**A search of crystals that contain lithium by Young's modulus**

There are 11 crystals that contain lithium to choose from. The target is a Young's modulus of 33.97 GPa, with a tolerance of 3.00 GPa. The candidates are calculated one after another with MACE-MPA-0 in MACE 0.3.16. We begin with known values. The following table gives the mean nearest-neighbour distance of each candidate from earlier calculations.

| candidate | structure | mean nearest-neighbour distance (Å) |
|---|---|---|
| LiCuBi2O6 | R32 | 1.9497 |
| Li4ZrPbO6 | C2 | 2.1086 |
| LiAg2Sn | P4_2/mmc | 2.8184 |
| BaSrLi8B4O12 | Cmmm | 1.6752 |
| Li4Mg2SiSn | Cmm2 | 2.7285 |
| Li2VBiO6 | R3 | 1.9455 |
| LiZnGa2 | P2/m | 2.7527 |
| LiNbO3 | R-3 | 1.9660 |
| Li2SnPb | P4/mmm | 3.0502 |
| LiOsPb2O6 | Fm-3m | 2.1122 |
| CsLiNb2O6 | P4/mmm | 2.2038 |

Among crystals that contain lithium, a larger mean nearest-neighbour distance mostly goes with a lower Young's modulus. This is known from earlier results. It helps us choose the next candidate.

First, CsLiNb2O6 is calculated. The result is 224.35 GPa. The last result is above the target. So I looked for a larger mean nearest-neighbour distance. Li2SnPb has a mean nearest-neighbour distance of 3.0502 Å and gives 36.74 GPa. This crystal meets the target. No further candidates need to be checked.